### Band gap across crystals with the zinc-blende structure: looking for a match to the target

Using LDA (VWN) in FLEUR, the band gap was calculated for one candidate at a time, to find which of 11 crystals with the zinc-blende structure reaches 1.4 eV, within 0.1 eV. The crystal structures were relaxed beforehand with r2SCAN, a different method from the one used for the values here.

Below are the candidates with their mean atomic mass, a property known in advance.

| candidate | mean atomic mass (u) |
|---|---|
| ZnS | 48.7 |
| SiC | 20.0 |
| AlN | 20.5 |
| GeC | 42.3 |
| BP | 20.9 |
| InAs | 94.9 |
| BeTe | 68.3 |
| SiGe | 50.4 |
| InP | 72.9 |
| AlAs | 51.0 |
| GaSb | 95.7 |

Among crystals with the zinc-blende structure, a higher mean atomic mass has mostly gone with a smaller band gap in earlier results, and the search uses this.

Starting with BP, the calculated band gap is 1.2 eV.

Too low, so we looked for a lower mean atomic mass. The choice is SiC, whose mean atomic mass is 20.0 u, and the result is 1.3 eV.

That matches the target of 1.4 eV, and the search ends with this crystal.